# Finding the share of W replaced by Mo that gives WO3 (P6/mmm) the wanted volume per atom

We looked for the share of W replaced by Mo at which the volume per atom of WO3 (P6/mmm) comes to 15.240 Å³, give or take 0.004 Å³. All runs were done with PBE in the unnamed plane-wave code. Keep in mind that results exist only at 0, 33.3, 66.7 and 100 %.

Starting at 0 %, we get 15.294 Å³. An extreme setting was tried first. The value there is too high. Only one direction is left open. Setting 33.3 % is run next. It yields 15.266 Å³. From the last two runs, a linear estimate gives roughly 64 %. The next run is at 66.7 %, the nearest available, and gives 15.238 Å³. This is close enough to the target of 15.240 Å³, and the search ends after three runs.